Among 11 crystals that contain gallium, one is sought whose minimum direct gap equals 1.89 eV within 0.10 eV. The candidates are calculated one after the other with WC in GPAW. The table below lists the volume per atom of each candidate, as obtained in earlier calculations.

```
candidate           volume per atom (Å³)
GaBN2 (R3m)                        8.831
AlGa2As3 (I-4m2)                  22.997
AlGaB2As4 (P-42m)                 18.009
GaAlSb2 (R3m)                     28.819
Ga3AsP2 (P3m1)                    21.370
Al4GaP5 (Imm2)                    20.513
CaGa2P2 (P6_3/mmc)                20.887
GaAgO2 (R-3m)                     12.115
YGaN2 (R-3m)                      11.826
GaBO3 (R-3c)                       8.746
AlGa4As5 (I-4)                    23.006
```

The choice is guided by earlier results for crystals that contain gallium: where the volume per atom is larger, the minimum direct gap mostly takes a smaller value. The search begins with GaBO3. Its minimum direct gap is calculated to be 3.90 eV. As the value exceeds the target, the next candidate should have a larger volume per atom. This is Al4GaP5, at 20.513 Å³, which gives 1.50 eV. The last two results, joined by a straight line, point to a volume per atom of about 18.601 Å³. The nearest candidate left is AlGaB2As4 (18.009 Å³), which gives 0.61 eV. The rule of thumb fails for AlGaB2As4, whose result moved away from the target. The volume per atom is thus not decisive on its own, and further candidates are calculated. To raise the result, the search moves to a smaller volume per atom: YGaN2, with 11.826 Å³, gives 1.90 eV. The result matches the target of 1.89 eV within the tolerance, so this crystal is the one looked for, found after four runs.